## How share of Re replaced by Fe controls the linear thermal expansion coefficient at 300 K of TiRe (CsCl type)

Goal of this search: a linear thermal expansion coefficient at 300 K of 6.54 ×10⁻⁶/K for TiRe (CsCl type), with a tolerance of 0.10 ×10⁻⁶/K. The setting varied is share of Re replaced by Fe. Calculations use PET-OMAD-S in UPET. The choice of settings is fixed. Calculations can be done at 0, 25, 50, 75 and 100 %, and at no other values.

The search begins at 75 %, with a result of 8.26 ×10⁻⁶/K. That is too high. One run does not show which way to go. So a second run follows at 100 %. It gives 9.14 ×10⁻⁶/K. Next comes a linear estimate. The last two runs point to about 26 %. At 25 %, the closest setting, the result is 6.96 ×10⁻⁶/K. Draw a straight line through the last two results. It hits the target at about 11 %. We run the nearest setting, 0 %, and get 6.50 ×10⁻⁶/K. It meets the tolerance. In total the search took four runs.